### Density of W (bcc) as a function of share of W replaced by Ta

We want the share of W replaced by Ta that brings the density of W (bcc) to 18.9 g/cm³. A deviation of up to 0.1 g/cm³ is accepted. The runs use PBEsol, in VASP 6.6.1. Runs are only possible at 0, 25, 50, 75 and 100 %.

We start at 0 %. The result is 19.4 g/cm³.

Starting at an extreme setting gave a value that was too high. Only one direction is now open. The next run uses 25 % and returns 18.9 g/cm³.

The target is met, so the search finishes.